**Search among crystals that contain aluminium for a given formation energy**

I want to find which of the 14 crystals that contain aluminium reaches a formation energy of -0.856 eV/atom, within 0.100 eV/atom. To answer this I calculate one candidate at a time with LAK in VASP 6.6.1. For each candidate, the volume per atom is known from earlier calculations:

```
candidate   structure  volume per atom (Å³)
Ga3AlN4            Cm                11.450
Al2Pb       CdI2 type                23.076
Al2PN           P-4m2                14.962
Al4Sb3As        P-43m                28.845
ScAl2GaO6       P-3m1                10.111
AlCu2Pt          R-3m                13.974
Al4SbAs3        P-43m                25.248
Al3Cu          P4/mmm                14.785
Lu2NbAlO7          Cm                14.526
Zr2AlB6          R-3m                 9.924
AlAuSe2         P-3m1                21.338
CrAlMo           I4mm                14.416
YAl10InN12        P-1                 9.307
GaAlN2          P-4m2                11.128
```

For crystals that contain aluminium, earlier results link a larger volume per atom to a higher formation energy in most cases. That guided which candidate I took.

For Lu2NbAlO7, the first candidate, I get -3.463 eV/atom. The value lies below the target, which points to a larger volume per atom. The next candidate is Al4Sb3As, with 28.845 Å³, and it yields -0.300 eV/atom. A straight line through the last two results puts the target at a volume per atom of about 26.328 Å³. Of the remaining candidates, Al4SbAs3 comes nearest (25.248 Å³), and it gives -0.464 eV/atom. A linear estimate from the last two results points to a volume per atom near 16.650 Å³. The closest remaining crystal is Al2PN, at 14.962 Å³, which gives -0.847 eV/atom. This is the crystal I was looking for, so the search ends here.